The biaxial strain in the (001) plane that gives GePb7O8 (Cm) a chosen in-plane stress

The target is an in-plane stress of −1.0 GPa for GePb7O8 (Cm), within 0.2 GPa. The setting to vary is biaxial strain in the (001) plane. Each run uses rev-vdW-DF2 in VASP. The settings at which a calculation may be performed are restricted to -2, -1, +1 and +2 %.

At +1 %, the first run yields 0.9 GPa. So far the result was too high. It is known that more stretching needs more tensile stress. That pointed to −2 % as the next setting. The run gave −2.1 GPa. A linear estimate from the last two runs points to about −0.9 %. The run at −1 % is the nearest possible. Its value is −1.0 GPa. The value is close enough to the target. No further runs are needed.